# Which of the antimony-doped crystals reaches the wanted substitution energy

Among 13 antimony-doped crystals, the one with a substitution energy of 6.902 eV, within 0.200 eV, was sought by calculating one candidate after another with r2SCAN in the unnamed plane-wave code. The following table gathers the change in volume per atom of the candidates, taken from earlier calculations.

```
candidate    crystal structure                      defect  change in volume (%)
NbReSi                   P-62m  Sb-doped, cell of 27 atoms                 3.461
CuPtAsS2                Cmc2_1  Sb-doped, cell of 30 atoms                 3.543
In4Te3                    R-3m  Sb-doped, cell of 28 atoms                 0.888
CoSi                     P2_13  Sb-doped, cell of 32 atoms                 5.016
BaSr2Ti3O9               P-3m1  Sb-doped, cell of 45 atoms                 1.224
Zr3Ti3SiGe2              P-62m  Sb-doped, cell of 54 atoms                 0.757
Ag3BiTe4                  C2/m  Sb-doped, cell of 24 atoms                -0.562
MgCd2Se3                Cmc2_1  Sb-doped, cell of 24 atoms                 2.584
In2Ag2Se3S                  C2  Sb-doped, cell of 32 atoms                 1.809
Nb3Sn                    Pm-3n  Sb-doped, cell of 32 atoms                -0.153
ZnCd6Se3S4                 R3m  Sb-doped, cell of 42 atoms                 1.593
Mg3Pb4Se4S3                R3m  Sb-doped, cell of 42 atoms                 0.768
Si7SnC8                  F-43m  Sb-doped, cell of 32 atoms                 2.528
```

For antimony-doped crystals, previous results indicate that the substitution energy is mostly higher when the change in volume per atom is larger, and the search made use of this. For Sb-doped Mg3Pb4Se4S3, the first candidate, the calculated substitution energy is 2.506 eV. Being too low, the result leads to Sb-doped CuPtAsS2, a candidate with a larger change in volume per atom of 3.543 %. Its calculation gives 2.207 eV. The result for Sb-doped CuPtAsS2 moved away from the target, against the rule of thumb, so the change in volume per atom is evidently not all that counts. The search goes on. To raise the value, the search moves to a larger change in volume per atom and takes Sb-doped CoSi (5.016 %), which gives 6.889 eV. The value is close enough to 6.902 eV to identify this crystal as the one sought, after three runs.